The substitution energy as a search criterion across point defects in crystals that contain titanium

The goal is a substitution energy of 1.637 eV, within 0.100 eV. We test 11 point defects in crystals that contain titanium one by one, using MACE-MPA-0 in MACE 0.3.16. The table lists the change in volume per atom of each candidate, taken from earlier calculations.

```
candidate   crystal structure                                                                defect  change in volume (%)
TiMo3N4                 P-6m2                                            Bi-doped, cell of 32 atoms                 3.318
TiTaC2                   R-3m                                             B-doped, cell of 28 atoms                 0.849
HfTi3CN3                  R3m  Nb-doped, +4.5% biaxial strain in the (0001) plane, cell of 32 atoms                 0.275
Ti3CrN4                P4/mmm                                             C-doped, cell of 32 atoms                 0.094
TiAl4Ag2Mo             P4/mmm                                            Ta-doped, cell of 32 atoms                 1.001
Ti2InN3                 P-3m1                                             C-doped, cell of 24 atoms                 0.426
TiMoN2                   P3m1                                            In-doped, cell of 32 atoms                 2.045
TiIrO4                   Cmmm                                            Cl-doped, cell of 24 atoms                 3.116
TiAl3              Cu3Au type                                            Hf-doped, cell of 32 atoms                 1.219
Ti4BS2N                 P-3m1                                            As-doped, cell of 32 atoms                 3.704
TiW                      Cmmm                                            Mn-doped, cell of 32 atoms                -1.083
```

In earlier results for point defects in crystals that contain titanium, a higher substitution energy mostly comes with a larger change in volume per atom. Candidates are chosen with this in mind.

We start with In-doped TiMoN2. It gives 3.534 eV. This is too high, so a crystal with a smaller change in volume per atom is next: Nb-doped HfTi3CN3, with 0.275 %. It gives 1.366 eV. A straight line through the last two results puts the target at a change in volume per atom of about 0.496 %. Of the remaining candidates, C-doped Ti2InN3 comes nearest, at 0.426 %. It gives 1.707 eV. This is the crystal sought. In total, three runs were made.